Among 9 crystals of space group P6_3mc that contain carbon, we look for one with a bulk modulus of 218.73 GPa, within 2.00 GPa. We calculate candidates one by one with PET-MAD-S 1.6 in UPET. The next table collects the volume per atom for each candidate, as found in earlier calculations.

```
candidate  volume per atom (Å³)
MoSiC2                    11.54
VSiC2                     10.94
TiSi2C3                   11.23
Ti2MoSiC2                 11.95
Al5AsC3                   13.60
Ti2TaSiC2                 12.31
NbSiC2                    12.25
NbMoCN                    10.76
SiSnC2                    13.16
```

Earlier results on crystals of space group P6_3mc that contain carbon point to a trend: where the volume per atom is larger, the bulk modulus is mostly lower. This trend guides the choice.

For Ti2TaSiC2, our first candidate, the bulk modulus is 185.24 GPa. The value is too low. Next comes TiSi2C3, whose volume per atom of 11.23 Å³ is smaller, and it gives 190.26 GPa. Too low. A smaller volume per atom should help, so we try NbMoCN (10.76 Å³) and get 272.20 GPa. A linear estimate from the last two results points to a volume per atom of about 11.07 Å³. We take VSiC2, at 10.94 Å³ the closest remaining candidate, and obtain 218.17 GPa. So this is the crystal we want. The search takes four runs in total.